## Finding the biaxial strain in the (001) plane that gives B2AsN (P-4m2) the wanted density

At which biaxial strain in the (001) plane does B2AsN (P-4m2) have a density of 4.73 g/cm³? We accept a deviation of 0.01 g/cm³. The calculations use PET-OMat-S in UPET. The available settings are -2, -1, 0, +1 and +2 %. No other values can be used.

The search starts at -1 %, with a result of 4.78 g/cm³. The value so far is too high. Since stretching a crystal usually lowers its density, we move to 0 %. It gives 4.71 g/cm³. The search ends without a match. The results for -1 % and 0 % enclose 4.73 g/cm³, but both miss the tolerance. We report 0 %, which gives 4.71 g/cm³. A straight line between the two points gives roughly -0.3 %.